This search runs through 10 crystals of three elements to find a band gap of 0.750 eV, allowing 0.080 eV. Calculations with WC in Elk 10.4.9 are done for one crystal at a time. The geometries come from an earlier relaxation with HSE06. The table gives the known mean atomic mass for every candidate.

| candidate | structure | mean atomic mass (u) |
|---|---|---|
| Mg3AsN | Pm-3m | 32.37 |
| ScAuO2 | R-3m | 68.48 |
| ScAgO2 | R-3m | 46.21 |
| MgSiAs2 | I-42d | 50.56 |
| AlAuS2 | I-42d | 72.02 |
| Cd6SeS5 | P-62m | 76.14 |
| CaHF | P-43m | 20.03 |
| Mg3PN | Pm-3m | 23.58 |
| AlInAs2 | P3m1 | 72.91 |
| CaHF | P4/nmm | 20.03 |

Previous results for crystals of three elements relate the two properties. Those with a higher mean atomic mass mostly have a smaller band gap, and this directs the choice.

Starting with CaHF (P4/nmm), the result is 2.465 eV. To bring the value down, a candidate with a higher mean atomic mass is taken: ScAuO2, at 68.48 u. The result is 1.854 eV. Since the value is too high, the search moves to a higher mean atomic mass. Cd6SeS5, with 76.14 u, gives 0.336 eV. A straight line through the two most recent points reaches the target at a mean atomic mass of roughly 74.05 u. The nearest candidate left is AlInAs2, at 72.91 u, and its result is 0.470 eV. To raise the value, a candidate with a lower mean atomic mass is taken: AlAuS2, at 72.02 u. The result is 0.717 eV. The result matches the target of 0.750 eV within the tolerance. This crystal is the one looked for.